Our question is simple to state: what biaxial strain in the (001) plane brings the density of BaSrZr2O6 (P4/mmm) to 5.626 g/cm³, to within 0.020 g/cm³? Calculations with PET-OMAD-S in UPET will tell us. Runs are available at 0, +1.2, +2.4 and +3.6 % and at no other settings.

A first calculation at 0 % yields 5.827 g/cm³. It helps to recall that stretching a crystal usually lowers its density. With the value too high, this points us toward +1.2 %, which gives 5.721 g/cm³. A linear estimate from the last two runs points to about +2.3 %. The nearest setting available is +2.4 %, and there the result is 5.616 g/cm³. This result is close enough to the target, so the search stops after three runs.